# A target density among crystals that contain arsenic

Which of 11 crystals that contain arsenic has a density of 5.7 g/cm³, within 0.1 g/cm³? To find out, we calculate the density with PBEsol in GPAW 26.7.0 for one candidate after another. Before the search, we already know the mean atomic mass of each candidate, as listed below.

| candidate | structure | mean atomic mass (u) |
|---|---|---|
| Al3AsP2 | P-3m1 | 36 |
| CoAs2 | Pa-3 | 70 |
| AlB2AsP2 | I-4m2 | 31 |
| LiSn2As2 | R-3m | 79 |
| CdSnAs2 | R-3m | 95 |
| Al4SbAs3 | P-43m | 57 |
| AlGa5As6 | P3m1 | 69 |
| Na3AsSe2S2 | P2_1 | 46 |
| Al3InAs3P | Pm | 56 |
| Ga3BAs4 | P-43m | 65 |
| ZnPbAsP | P3m1 | 95 |

For crystals that contain arsenic, earlier results suggest that a higher mean atomic mass usually comes with a higher density, and the search follows this.

Starting with Na3AsSe2S2, we obtain 3.3 g/cm³. The value lies below the target. The next candidate, LiSn2As2, has a higher mean atomic mass of 79 u and yields 5.7 g/cm³. The search therefore ends with this crystal.